Using LDA in SIESTA 5.4.2, I searched 15 crystals that contain iodine for a formation energy of -0.4607 eV/atom, within 0.0400 eV/atom, one calculation at a time. Before choosing, it helps to look at the volume per atom of the candidates, which earlier calculations have already supplied. The table below gathers them.

| candidate | structure | volume per atom (Å³) |
|---|---|---|
| Cu2AuI3 | P3m1 | 27.1 |
| InAuIN | R3m | 20.4 |
| Mg2PbI6 | R3m | 34.3 |
| WPI | P-6m2 | 19.6 |
| ScPd5I2 | I4/mmm | 19.6 |
| Cd2PI | P3m1 | 29.6 |
| MgZnAsI | P3m1 | 27.9 |
| NbSbI | P3m1 | 25.5 |
| AlPd3Bi2I2 | I-4m2 | 23.9 |
| Mg2PI | P3m1 | 29.0 |
| MgScTe2I | I-4m2 | 32.5 |
| AlAuI4 | R-3m | 30.1 |
| ScGeSe2I | I-4m2 | 29.0 |
| Cu3AgI4 | P-43m | 27.6 |
| Cu4I3Cl | P-43m | 24.1 |

In earlier results for crystals that contain iodine, a larger volume per atom is mostly paired with a lower formation energy. I used that pattern to decide which candidate to try.

The search opens with WPI, whose formation energy turns out to be 0.1114 eV/atom. Since the value is too high, I chose NbSbI, with a volume per atom of 25.5 Å³, which is larger. The result is -0.2835 eV/atom. A straight line through the last two results puts the target at a volume per atom of about 28.1 Å³. Of the remaining candidates, MgZnAsI comes nearest (27.9 Å³), and it gives -0.4798 eV/atom. That value is what I was looking for, so the search ends with this crystal.